The biaxial strain in the (0001) plane required for InCuSi2O6 (R3) to have a volume per atom of 9.857 Å³, within a tolerance of 0.010 Å³, is found through a series of HSE06 calculations in VASP 6.6.1. Runs can be carried out at -0.5, 0, +0.5 and +1 %, and at no other setting.

The search begins at 0 %, where the result is 9.722 Å³. It is known that stretching a crystal usually gives it more volume. As the result so far is too low, the search moves to +0.5 %, where the value is 9.787 Å³. A straight line through the last two runs reaches the target at about +1.04 %. The nearest available setting is +1 %, which gives 9.851 Å³. This value lies within the tolerance of the target, so the search stops here.